**Finding a set electronic permittivity among crystals that contain oxygen**

Search over 13 crystals that contain oxygen for an electronic permittivity of 3.3, within 0.1. Method: SOGGA. Program: VASP. One candidate per run. The band gap of each candidate is known from earlier calculations. The table lists them.

| candidate | structure | band gap (eV) |
|---|---|---|
| Al2O3 | R-3c | 6.00 |
| HfSiO4 | I4_1md | 3.25 |
| TeO3 | R-3c | 1.36 |
| MgTiO3 | R-3 | 3.61 |
| YAlO3 | R-3c | 5.01 |
| RbTaO3 | cubic perovskite | 2.00 |
| GeO2 | rutile | 1.65 |
| TaAgO3 | cubic perovskite | 1.58 |
| SrTiO3 | R-3 | 3.71 |
| BaTiO3 | R-3 | 3.54 |
| HfO2 | rutile | 3.90 |
| HfSi3O8 | Immm | 3.51 |
| Y2O3 | R-3c | 4.35 |

For crystals that contain oxygen, earlier results indicate that the electronic permittivity is mostly lower where the band gap is larger. The search uses this to decide which candidate to try.

The first candidate is TaAgO3. Its electronic permittivity is 6.8.

Above the target. A larger band gap is needed, so YAlO3 comes next, with 5.01 eV. Its result is 4.3.

This is too high. The next candidate is Al2O3, whose band gap is larger, at 6.00 eV. It gives 3.3.

That matches 3.3. Search done after three runs.